The following question is considered: at which biaxial strain in the (0001) plane is a mean nearest-neighbour distance of 2.7196 Å obtained for Re (hcp), within 0.0006 Å? It is answered by calculations with PET-OMAD-S in UPET. The settings open to calculation are restricted to -0.75, 0, +0.75 and +1.5 %.

The starting point is 0 %, for which 2.7306 Å is found. This exceeds the target, but one run alone does not reveal how the value responds to the setting. A second run at +1.5 % gives 2.7195 Å. This value lies within the tolerance of the target, so the search is concluded after two runs.